Adjusting the thickness of a film with (10-10) faces to set the density of states near the Fermi level of MoC (NiAs type)

The question was at which thickness of a film with (10-10) faces the density of states near the Fermi level of MoC (NiAs type) would reach 0.382 states/eV per atom, within 0.007 states/eV per atom. Calculations with PBE in CP2K 2026.2 were used to answer it. Only the settings 5, 7.6, 10.1 and 12.6 Å were open to calculation.

The search began at 10.1 Å, where the value came out at 0.402 states/eV per atom. As the result lay above the target and the direction was not yet known, a second run was made at 12.6 Å. This gave 0.384 states/eV per atom. With this value inside the tolerance, the search was complete after two runs.